For Ge6Te3Se2S (C2), the question was at which biaxial strain in the (001) plane its in-plane stress would equal −0.30 GPa, to within 0.06 GPa. Runs with PBE in GPAW were made to answer it. The calculations were restricted to the settings -1, -0.5, +0.5 and +1 %, and no other values were accessible.

The search began at +1 %, which gave 0.56 GPa.

At this stage the result was too high. It is known that more stretching needs more tensile stress, so the search moved to −0.5 %. There the value was −0.30 GPa.

This was within the tolerance, and the search ended there.